Pressure as a handle on the lattice parameter c of O (C2/m)

At which pressure does the lattice parameter c of O (C2/m) reach 3.9855 Å, to within 0.0200 Å? We answer this with PBEsol+D3(BJ) calculations in SIESTA 5.4.2. Runs are possible only at the following settings: 0, 1.5, 3, 4.5 and 6 GPa.

We start at 0 GPa and obtain 4.1431 Å. The value so far is too high. Since pressure usually shortens the lattice parameters, the next run uses 3 GPa, which gives 3.9239 Å. From the last two runs, a linear estimate places the target at about 2.2 GPa. At 1.5 GPa, the nearest available setting, we obtain 3.9975 Å. That is close enough to the target of 3.9855 Å, and the search stops.